Which of the 17 crystals of space group C2/m has a transverse speed of sound within 0.10 km/s of 3.96 km/s? I calculated the candidates in turn with PET-OMat-S, using UPET 0.3.1.

Listed here is the volume per atom of each candidate, as obtained in earlier calculations.

| candidate | volume per atom (Å³) |
|---|---|
| LiFeS2 | 14.30 |
| AgHgPd2 | 17.31 |
| Fe3Te4 | 19.95 |
| FeNi2Mo2 | 12.76 |
| TaPb2BiS6 | 25.42 |
| FeRu5Sn6 | 19.83 |
| TiTaWC3 | 10.63 |
| Zr5C2N3 | 12.51 |
| Pt4SiGe | 16.41 |
| CrFeB8 | 7.35 |
| Ni2Pt2W | 13.72 |
| InCuSe2 | 21.41 |
| Na3InCo2O6 | 10.76 |
| Zr2Ti3N5 | 10.73 |
| Co2IrRu | 12.63 |
| HfNb2WO8 | 12.57 |
| TaW2Si6 | 14.03 |

Earlier results for crystals of space group C2/m show that those with a larger volume per atom mostly have a lower transverse speed of sound, and this is used to guide the choice of candidates.

The calculation for CrFeB8, the first candidate, gives 6.98 km/s. Since the result is above the target, I chose a crystal with a larger volume per atom, namely AgHgPd2 (17.31 Å³), which gave 1.64 km/s. A linear estimate from the last two points places the target near a volume per atom of 12.98 Å³. The closest remaining candidate is FeNi2Mo2, at 12.76 Å³, which yielded 2.85 km/s. A linear estimate from the last two results points to a volume per atom near 8.59 Å³. The closest remaining candidate is TiTaWC3, at 10.63 Å³, which gives 3.90 km/s. With this result, the crystal sought has been found, after four runs.